The aim was an electron affinity of 1.783 eV for Na2S (Pnma), with a tolerance of 0.002 eV, reached by varying the thickness of a film with (001) faces. All runs were done in GPAW at the HSE06@PBE level. Before these calculations, all structures had been relaxed with PBEsol. Runs were available for 4.2, 8.3, 12.5 and 16.6 Å, and only for these.

The first run, at 12.5 Å, gave 1.778 eV. Since the result was too low and a single run gave no direction, a second run followed at 8.3 Å. The result was 1.705 eV. Going the other way, the next run at 16.6 Å gave 1.783 eV. This was within the tolerance, and the search ended after three runs.